**Finding a crystal with the wanted band gap among crystals that contain aluminium**

Our target is a band gap of 1.4 eV, within 0.1 eV, among 11 crystals that contain aluminium. The band gap is calculated one crystal at a time with HSE06 in VASP 6.6.1. Before these calculations, the crystal structures were relaxed with a different method, PBEsol.

The mean atomic mass is already known for every candidate, as listed below.

```json
[
  {"candidate": "YSc2AlN4 (Cm)", "mean atomic mass (u)": 32.7},
  {"candidate": "Al2BAs3 (Imm2)", "mean atomic mass (u)": 48.3},
  {"candidate": "Al4AsP3 (Cm)", "mean atomic mass (u)": 34.5},
  {"candidate": "AlCuTe2 (I-42d)", "mean atomic mass (u)": 86.4},
  {"candidate": "AlGaBiP (Pmm2)", "mean atomic mass (u)": 84.2},
  {"candidate": "Al3In3Sb4As2 (Cm)", "mean atomic mass (u)": 88.5},
  {"candidate": "Sc2Al3Ga2N7 (Cm)", "mean atomic mass (u)": 29.2},
  {"candidate": "YbLaAl2O6 (P-3m1)", "mean atomic mass (u)": 46.2},
  {"candidate": "Al4GaIn5Sb10 (Pm)", "mean atomic mass (u)": 98.5},
  {"candidate": "AlIn2Sb2N (P3m1)", "mean atomic mass (u)": 85.7},
  {"candidate": "AlSb (NiAs type)", "mean atomic mass (u)": 74.4}
]
```

The choice is guided by earlier results for crystals that contain aluminium, in which those with a higher mean atomic mass mostly have a smaller band gap.

1. Starting with AlIn2Sb2N, we get 0.0 eV.
2. The value is too low. Going to a lower mean atomic mass, the next candidate is AlSb at 74.4 u, giving 0.0 eV.
3. That is too low, so next we take a crystal with a lower mean atomic mass: Al2BAs3, whose mean atomic mass is 48.3 u. It gives 1.4 eV.

That is within the tolerance, so the search is over.